This search concerns CoNiPt4 (P4/nmm). We want the shear strain between [110] and [001] at which its mean nearest-neighbour distance is 2.547 Å, within 0.003 Å. All runs use EAM in LAMMPS. Only the settings 0, +1.5, +3 and +4.5 % can be used for the runs.

The first run is at +1.5 %. It gives 2.584 Å. The result is above the target. To find the direction, we run at +3 %. This gives 2.565 Å. A straight line through the last two runs reaches the target at about +4.4 %. The nearest available setting is +4.5 %. It gives 2.546 Å. This is close enough to 2.547 Å. We stop after three runs.